To find the biaxial strain in the (0001) plane at which AlGaSbAs (P3m1) had a minimum optical phonon frequency of 26 cm⁻¹, within 1 cm⁻¹, a series of PBE calculations was run in CP2K. The calculations were restricted to the settings -1.5, -1, -0.5 and 0 %, and no other values were accessible.

The first value obtained, at 0 %, was 34 cm⁻¹. Since the first run was at the limit of the range and gave too high a value, every remaining candidate lay on one side of it. The following run used -1 % and returned 26 cm⁻¹. The search was therefore finished, having reached 26 cm⁻¹ within the tolerance.